Which of 9 crystals of space group I-42d that contain sulfur has a minimum direct gap of 0.704 eV, within 0.080 eV? The minimum direct gap is calculated for one candidate at a time with PBEsol in the unnamed code.

As a starting point, the table below gives the formation energy of each candidate, taken from earlier calculations.

| candidate | formation energy (eV/atom) |
|---|---|
| AlCuS2 | -0.84 |
| LiInS2 | -0.96 |
| AgGaS2 | -0.53 |
| InAgS2 | -0.44 |
| NaAlS2 | -1.22 |
| LiBS2 | -0.86 |
| NaGaS2 | -0.97 |
| AlAgS2 | -0.77 |
| NaInS2 | -0.87 |

Earlier results for crystals of space group I-42d that contain sulfur show a tendency for the minimum direct gap to be smaller when the formation energy is higher. This is used to guide the selection.

1. The search begins with LiInS2. Its minimum direct gap is 2.166 eV.
2. With the result above the target, we continue with AgGaS2, whose formation energy is higher at -0.53 eV/atom. It gives 0.928 eV.
3. A straight line through the last two results puts the target at a formation energy of about -0.45 eV/atom. Of the crystals left, InAgS2 comes nearest, with -0.44 eV/atom, and gives 0.256 eV.

For the wanted crystal, the guiding rule and the computed results point to a formation energy in the range from -0.53 eV/atom to -0.44 eV/atom. None of the candidates not yet tried lies within that range, and so the search stops after the three runs. The nearest value we obtained was 0.928 eV, for AgGaS2.